# Adjusting biaxial strain in the (11-20) plane to reach a set in-plane stress in Mg2In2O5 (P6_3/mmc)

The question was which biaxial strain in the (11-20) plane gave Mg2In2O5 (P6_3/mmc) an in-plane stress of -3.05 GPa, within 0.30 GPa. It was answered with calculations using PBE in VASP. The set of settings at which runs could be made was restricted to -2, -1, +1 and +2 %.

Starting at +2 %, the calculated value was 3.33 GPa.

Because more stretching needs more tensile stress, a result that was too high indicated which side to search next. The workflow ran +1 % and obtained 1.66 GPa.

Following a straight line through the last two points, the target was expected at about -1.8 %. The next run, at -2 %, gave -3.14 GPa.

This value was accepted as within the tolerance, which ended the search.